We search 13 crystals that contain germanium for a band gap of 2.1 eV, within 0.2 eV, running PBE in ABINIT on a single candidate at each step.

Earlier calculations give the volume per atom of each candidate, as listed below.

| candidate | structure | volume per atom (Å³) |
|---|---|---|
| HfTiGe2O8 | I-4m2 | 11.35 |
| Hf3GeO8 | P-43m | 10.83 |
| ZnPtGe2 | P-3m1 | 18.70 |
| Li4GeS4 | Cmcm | 19.06 |
| SiGe | wurtzite | 21.92 |
| GeBi2Te2Se2 | I-4m2 | 30.67 |
| MgGeN2 | P3m1 | 12.30 |
| MgGeN2 | Pna2_1 | 12.10 |
| CaGe2 | CdI2 type | 23.60 |
| GeSnO4 | I-4m2 | 12.54 |
| Mg2HfGeO6 | R3 | 10.80 |
| SiGe3O8 | Cmmm | 9.21 |
| Si2GeSn | Pmm2 | 24.73 |

Among crystals that contain germanium, a larger volume per atom mostly goes with a smaller band gap, according to earlier results. The search uses this to choose among the candidates. The first candidate is Si2GeSn, with a band gap of 0.0 eV. The result lies below the target. We move to a smaller volume per atom and take ZnPtGe2 (18.70 Å³), which yields 0.0 eV. To bring the result up toward the target, we choose a smaller volume per atom: SiGe3O8 with 9.21 Å³, giving 2.0 eV. This crystal matches the target of 2.1 eV, so no further candidate is needed.